There are 11 candidates, all of them crystals of space group Pm that contain antimony. We want one with a bulk modulus of 55.32 GPa, accurate to 0.50 GPa. The calculations use r2SCAN, run in VASP.

Earlier calculations give the mean nearest-neighbour distance of each candidate. The table below lists these values.

| candidate | mean nearest-neighbour distance (Å) |
|---|---|
| AlInSbAs | 2.585 |
| Al3GaSb3As | 2.571 |
| Al3GaSb4 | 2.667 |
| Al2Ga2Sb2AsP | 2.471 |
| AlGaSbP | 2.443 |
| Al3GaSbAs3 | 2.484 |
| Al3GaSbAs2P | 2.442 |
| AlGaSbAs | 2.513 |
| Al2GaInSb2As2 | 2.560 |
| Al2In2SbAs3 | 2.525 |
| Al3GaSb2As2 | 2.526 |

Earlier results for crystals of space group Pm that contain antimony show a trend. Those with a larger mean nearest-neighbour distance mostly have a lower bulk modulus. We use this to guide the choice.

Step 1: calculate Al3GaSb2As2. The result is 63.77 GPa. That value is too high. A larger mean nearest-neighbour distance should help, so we try Al3GaSb4 (2.667 Å). The result is 55.32 GPa. The value matches the target within the tolerance. This crystal is the one sought, found after two runs.